Finding the biaxial strain in the (0001) plane at which CaLi4CdGe2 (R-3m) reaches a target in-plane stress

Which biaxial strain in the (0001) plane gives CaLi4CdGe2 (R-3m) an in-plane stress of -1.410 GPa, within 0.100 GPa? Runs with SevenNet-0 in SevenNet 0.13.0 are carried out until this is settled. Only the settings -2, -1, +1 and +2 % can be used in the calculations.

The run at -1 % serves as a starting point and gives -0.713 GPa. It is known that more stretching needs more tensile stress. With the present value too high, the search therefore continues with -2 %, and the result is -1.391 GPa. With this value the target of -1.410 GPa is met within the tolerance, and the search is finished.